Which of 9 crystals of space group Pm-3m comes to a density of 0.83 g/cm³, give or take 0.10 g/cm³? To find out, PBE calculations in VASP are run for one candidate at a time. Already known for all of them, the mean atomic mass is shown in the following table.

```
candidate  mean atomic mass (u)
TiGe4                     67.68
Ga2H3                     28.49
Cu6Mo                     68.18
Os4C                     154.59
Li4Si                     11.17
Na3TeH                    39.52
Cs4Sn                    130.07
Zr2Si3                    53.34
AlH4                       6.20
```

Within crystals of space group Pm-3m, previous results suggest that a higher mean atomic mass usually comes with a higher density, so the mean atomic mass serves as a guide.

Starting with Na3TeH, the calculation gives 3.04 g/cm³. The value is too high, which points to a lower mean atomic mass. The next choice, Li4Si at 11.17 u, yields 0.86 g/cm³. This result lies within the tolerance, and the crystal is the one sought.